The task: find, among 9 crystals of space group Im-3m, a crystal whose density comes within 0.2 g/cm³ of 10.1 g/cm³. SevenNet computes one candidate after the other with SevenNet-0. The mean atomic mass of every candidate is already known, as the table below lists.

| candidate | mean atomic mass (u) |
|---|---|
| MnAl3Ni4 | 46 |
| Ti4Co7Ge6 | 61 |
| Al7Pt3 | 77 |
| In4Pt | 131 |
| Hf3NbAl12 | 60 |
| Hf4Co7Ge6 | 92 |
| AgMo7 | 97 |
| Cu3Ru5 | 87 |
| Zr4Co7Ge6 | 71 |

The search draws on a trend in earlier results for crystals of space group Im-3m. Those with a higher mean atomic mass mostly show a higher density.

The first candidate is Zr4Co7Ge6, and its density comes out at 8.2 g/cm³.

To raise the value, we try AgMo7, with a mean atomic mass of 97 u, which is higher. It returns 10.1 g/cm³.

This is the crystal the search is after, found after two runs.